## Candidates from films with (010) faces that contain tellurium with a prescribed band gap

Which of 12 films with (010) faces that contain tellurium has a band gap of 1.7 eV within 0.1 eV? To answer this, candidates were calculated one after another using PBE as implemented in Quantum ESPRESSO.

The mean nearest-neighbour distance of each candidate, as known from earlier calculations, is listed in the table below.

| candidate | crystal structure | film | mean nearest-neighbour distance (Å) |
|---|---|---|---|
| Na2Au2TeSe(010) | Amm2 | 4.7 Å | 2.677 |
| Cd5Te3Se2(010) | Cm | 6.9 Å | 2.700 |
| Te(010) | Pm-3m | 13.7 Å | 3.103 |
| Cd3TeSeS(010) | Imm2 | 8.9 Å | 2.616 |
| ZnCdHgTe3(010) | Cm | 4.6 Å | 2.677 |
| Zn3TeSeS(010) | Cm | 8.2 Å | 2.389 |
| CuTe2Br(010) | P2_1/c | 7.2 Å | 2.511 |
| Zn3Te2S(010) | Cm | 6.3 Å | 2.444 |
| Sc2GeTe3Se(010) | Imm2 | 8.8 Å | 2.723 |
| Pb3TeSe2(010) | C2/m | 20.2 Å | 3.027 |
| Cd4Te3Se(010) | Cm | 4.6 Å | 2.702 |
| Sn3Te2(010) | P2_1/m | 8.1 Å | 2.912 |

Among films with (010) faces that contain tellurium, a larger mean nearest-neighbour distance has in earlier results mostly gone with a smaller band gap. The selection of candidates was guided accordingly.

We began with Zn3TeSeS(010), obtaining a band gap of 2.0 eV. Being above the target, this result points to a larger mean nearest-neighbour distance. Zn3Te2S(010), with 2.444 Å, was therefore calculated next and gives 1.6 eV. Its value matches the target of 1.7 eV within the tolerance, so this is the crystal being looked for.